Adjusting biaxial strain in the (010) plane to obtain a given in-plane stress for TiNiPt2Si4 (Pm)

Aim: the biaxial strain in the (010) plane that brings the in-plane stress of TiNiPt2Si4 (Pm) to -4.175 GPa, within 0.400 GPa. Method: PBE in CP2K. The set of settings I can compute is fixed to -2, -1, +1 and +2 %, and no other setting can be checked.

I start at -1 %. The result is -1.904 GPa. So far the value is too high. It is known that more stretching needs more tensile stress. I therefore choose -2 % as the next setting and obtain -3.902 GPa. That meets the target of -4.175 GPa within the tolerance, and the search ends after two runs.